# Matching a target maximum zone-centre phonon frequency without LO shift within crystals that contain antimony

The study searches 12 crystals that contain antimony for one with a maximum zone-centre phonon frequency without LO shift of 124.4 cm⁻¹, within 7.0 cm⁻¹. We compute the maximum zone-centre phonon frequency without LO shift for one candidate after another, using PET-OMat-S in UPET. The known mean atomic mass of all candidates appears in the table below.

| candidate | structure | mean atomic mass (u) |
|---|---|---|
| AlGa2In3Sb6 | P3m1 | 103.5 |
| In4SbAs2P | Pmm2 | 95.2 |
| Au3Sn2Sb4 | P-3m1 | 146.2 |
| Sb2TeS2 | I4/mmm | 87.0 |
| In2Ni3Cu3Sb2 | Pmm2 | 84.0 |
| VGaSb4O10 | Cm | 48.0 |
| CuSbS2 | R3m | 62.4 |
| Pd12Sn3Sb | Pmm2 | 109.7 |
| Al5Sb3As2 | I-4m2 | 65.0 |
| Ga6Sb3As2P | Pm | 80.4 |
| Pd3Sn2Sb2 | Cm | 114.3 |
| Ga5Sb4As | R3m | 91.1 |

Earlier results for crystals that contain antimony show that those with a higher mean atomic mass mostly have a lower maximum zone-centre phonon frequency without LO shift. This guides the choice of candidates.

AlGa2In3Sb6 comes first and gives 293.4 cm⁻¹. Too high. The next candidate, Pd12Sn3Sb, has a higher mean atomic mass (109.7 u) and yields 190.8 cm⁻¹. From a linear estimate, the target lies at a mean atomic mass of about 113.7 u. Among the candidates left, Pd3Sn2Sb2 is closest with 114.3 u, giving 183.3 cm⁻¹. The result exceeds the target. We therefore pick Au3Sn2Sb4, whose mean atomic mass is higher at 146.2 u, and obtain 125.8 cm⁻¹. The search therefore ends with this crystal after four runs.